### Screening crystals that contain aluminium for a target minimum direct gap

The question is which of 12 crystals that contain aluminium has a minimum direct gap of 0.512 eV, within 0.100 eV. I calculate the minimum direct gap with r2SCAN in VASP, one candidate at a time. For the structures, I rely on relaxations done with PBEsol before the present calculations.

The mean atomic mass is known for all candidates, as listed below.

\begin{tabular}{lrr}
\hline
candidate & structure & mean atomic mass (u) \\
\hline
AlGaIn2S6 & P-6m2 & 52 \\
Sc2AlInN4 & R-3m & 36 \\
Sc2AlIn2N5 & R3m & 42 \\
Al3Ga3PN5 & Cm & 33 \\
YAl4N5 & R-3m & 27 \\
AlPO4 & P3\_121 & 20 \\
YAl2GaN4 & Pmm2 & 34 \\
AlIn3P4 & P3m1 & 62 \\
Al6GaSb2As5 & R3m & 61 \\
YAlGa2N4 & P3m1 & 39 \\
Y2Al5N7 & R-3m & 29 \\
Na2AlGaO4 & Pc & 26 \\
\hline
\end{tabular}

For crystals that contain aluminium, earlier results show the minimum direct gap mostly falling as the mean atomic mass rises. I use this to pick the next candidate. I start with Na2AlGaO4, which gives 4.111 eV. The value is too high. Next is Al6GaSb2As5, with a higher mean atomic mass of 61 u, and it gives 0.521 eV. This lies within the tolerance, so the search ends with this crystal after two runs.